**A target maximum zone-centre phonon frequency without LO shift among crystals that contain lanthanum**

Using PW91 in SIESTA, we work through 11 crystals that contain lanthanum, one at a time, in search of a maximum zone-centre phonon frequency without LO shift of 538.5 cm⁻¹ within 10.0 cm⁻¹.

The mean atomic mass of each candidate is already known and appears in the following table.

| candidate | structure | mean atomic mass (u) |
|---|---|---|
| RbLaCuO3 | Imm2 | 56 |
| LiLaAg2 | P4/mmm | 90 |
| LaLuO3 | R-3c | 72 |
| La4Se3S2O2 | Amm2 | 81 |
| La2O3 | P-3m1 | 65 |
| LaZnPO | P4/nmm | 63 |
| LaAl2 | cubic Laves | 64 |
| Ba2LaTi3O8 | P4/mmm | 49 |
| LaPd2As2 | P4/mmm | 100 |
| LaZnPt2 | P4/mmm | 149 |
| LaYO3 | P3m1 | 55 |

Earlier results for crystals that contain lanthanum show that those with a higher mean atomic mass mostly have a lower maximum zone-centre phonon frequency without LO shift. This guides the choice of candidates.

We begin with RbLaCuO3, which gives 504.0 cm⁻¹. Since the result is too low, the next candidate has a lower mean atomic mass. We choose Ba2LaTi3O8 (49 u) and obtain 533.6 cm⁻¹. With this value within the tolerance, the search has found its crystal after two runs.